Target: a density of 10.567 g/cm³ (within 0.005 g/cm³) for Tl2BiSb (P4/mmm). The strain along [001] under uniaxial stress is varied and each setting is calculated with PET-OMAD-S in UPET 0.3.1. The answer is limited to the computed settings, which are -2, -1, 0, +1 and +2 %.

Starting at −2 %, the run gives 10.605 g/cm³. The current result is too high, and stretching a crystal usually lowers its density. The search therefore moves to 0 %. This gives 10.566 g/cm³. This value is close enough to 10.567 g/cm³, so no further runs are needed. Total: two runs.